### Screening crystals of three elements by Debye temperature

We search 11 crystals of three elements for one with a Debye temperature of 465.2 K within 10.0 K, calculating the Debye temperature with optB88-vdW in VASP 6.6.1 for one candidate at a time.

The following table gives the mean atomic mass of each candidate, available before the search.

\begin{tabular}{lrr}
\hline
candidate & structure & mean atomic mass (u) \\
\hline
Mg2AuAs & Heusler & 80 \\
Al2CoPt & Heusler & 77 \\
LiMgBi & half-Heusler & 80 \\
TiPtSi & half-Heusler & 90 \\
Sn2TeSe & R-3m & 111 \\
BaZrO3 & cubic perovskite & 55 \\
Sr3PbO & Pm-3m & 97 \\
TaNiSi & half-Heusler & 89 \\
NbAlRu2 & Heusler & 81 \\
CaTiO3 & cubic perovskite & 27 \\
Ba3PbO & Pm-3m & 127 \\
\hline
\end{tabular}

We rely on earlier results for crystals of three elements, in which a higher mean atomic mass mostly accompanies a lower Debye temperature, to select among the candidates.

A first calculation for Sn2TeSe gives 229.2 K.

Being below the target, this points to a crystal with a lower mean atomic mass, and Mg2AuAs, at 80 u, yields 251.7 K.

Since the result is too low, the next candidate has a lower mean atomic mass. For CaTiO3 (27 u), we obtain 772.4 K.

A linear estimate from the last two points suggests a mean atomic mass near 58 u. The closest remaining candidate is BaZrO3, at 55 u, giving 534.6 K.

The value exceeds the target, and we choose Al2CoPt, whose mean atomic mass is higher at 77 u. It gives 380.7 K.

Search terminated without result. From the results so far and the search rule, the sought crystal should have a mean atomic mass between 55 u and 77 u. None of the untried candidates falls in this interval. Closest value obtained: 534.6 K, for BaZrO3.